For MoP (WC type), we search for the shear strain between [11-20] and [0001] that gives a mean nearest-neighbour distance of 2.430 Å within 0.002 Å. The calculations use PET-MAD-S 1.6 in UPET. The available settings are 0, +1.2, +2.4 and +3.6 %, and no others.

Our first run uses +3.6 % and returns 2.418 Å. A first result below the target at the outermost setting leaves only one direction open. The search therefore turns to +1.2 % and finds 2.443 Å. The last two runs, joined by a straight line, point to about +2.4 %. At +2.4 %, the nearest available setting, the result is 2.430 Å. The result meets the target within the tolerance, and the search stops after three runs.

For reference, the table below collects every run from the preceding paragraphs in chronological order.

| strain (%) | mean nearest-neighbour distance (Å) |
|---|---|
| 3.6 | 2.418 |
| 1.2 | 2.443 |
| 2.4 | 2.430 |